There are 10 sheets that contain germanium to choose from, and the one wanted has an electron affinity of 4.5 eV, to within 0.1 eV. Its electron affinity is found by calculations with rev-vdW-DF2 in VASP, done for one candidate after another. The table below lists the band gap of each candidate, taken from earlier calculations.

| candidate | form | band gap (eV) |
|---|---|---|
| Ge6Sn2Se5S3 | single layer | 1.061 |
| Ge2Sb2Se5 | single layer | 0.591 |
| MnGeCl6 | single layer | 0.802 |
| TlGeF3 | single layer | 4.339 |
| Ge4TeSe3 | single layer | 1.009 |
| GeAs | 2 layers | 0.696 |
| GeSiO3 | single layer | 4.240 |
| Ge2Bi2Se5 | 2 layers | 0.424 |
| GeSnSb4Te8 | 2 layers | 0.357 |
| GeSnO2 | single layer | 1.771 |

Among sheets that contain germanium, the electron affinity has mostly been found to decrease as the band gap becomes larger in earlier results, so this helped decide which candidate to try next.

The search starts with GeAs, which gives 4.3 eV. This is too low, so the next candidate has a smaller band gap: GeSnSb4Te8, with 0.357 eV. It gives 4.4 eV. This matches the target of 4.5 eV within the tolerance, so the search among the crystals ends here.